Finding a crystal with a chosen formation energy among crystals of space group I4/mmm

To find which of 11 crystals of space group I4/mmm has a formation energy of -1.45 eV/atom within 0.05 eV/atom, candidates are calculated one at a time with PBEsol in VASP. The table below lists the mean nearest-neighbour distance of every candidate, taken from earlier calculations.

| candidate | mean nearest-neighbour distance (Å) |
|---|---|
| Pb5Te4Se | 3.15 |
| Co2Rh2Ru | 2.53 |
| Ti2VCN2 | 2.07 |
| K2CaH4 | 2.34 |
| GeSn3Se4 | 2.88 |
| Ta3Pd2 | 2.73 |
| Nb2Ru | 2.74 |
| SnPb2TeSe2 | 3.03 |
| Ba2Mn3As2O2 | 2.32 |
| Hf2Pb3O7 | 2.18 |
| BaCo2As2 | 2.51 |

For crystals of space group I4/mmm, earlier results suggest that the formation energy is mostly higher where the mean nearest-neighbour distance is larger. The choice of candidates follows this trend. The search starts with GeSn3Se4, whose formation energy comes out as -0.37 eV/atom. Since the value is too high, the search turns to a smaller mean nearest-neighbour distance, choosing K2CaH4 (2.34 Å). It gives -0.34 eV/atom. Contrary to the rule of thumb, K2CaH4 took the value further from the target. The mean nearest-neighbour distance is evidently not the only factor, and the search goes on. To bring the value down, a crystal with a smaller mean nearest-neighbour distance is chosen: Ti2VCN2, at 2.07 Å. It gives -1.46 eV/atom. This crystal is the one that was looked for, so the search ends after three runs.